Aim of this series: the biaxial strain in the (001) plane giving CaSn3 (Cu3Au type) a volume per atom of 26.77 Å³ within 0.05 Å³, found from runs with r2SCAN in VASP. We could run the calculations at -0.75, 0, +0.75 and +1.5 %, and at no other settings.

Started at +1.5 %. Result: 27.10 Å³. The value so far was too high. Since stretching a crystal usually gives it more volume, the next run used 0 %, on the side this pointed to, and gave 26.67 Å³.

With the target between the values found at 0 % and +1.5 %, the next setting chosen was +0.75 %. It gave 26.90 Å³. The search stopped without success. Runs at the neighbouring settings 0 % and +0.75 % fell on either side of the target, 26.77 Å³, both outside the tolerance. 0 % was the closer, with 26.67 Å³. By linear interpolation the target corresponded to about +0.33 %.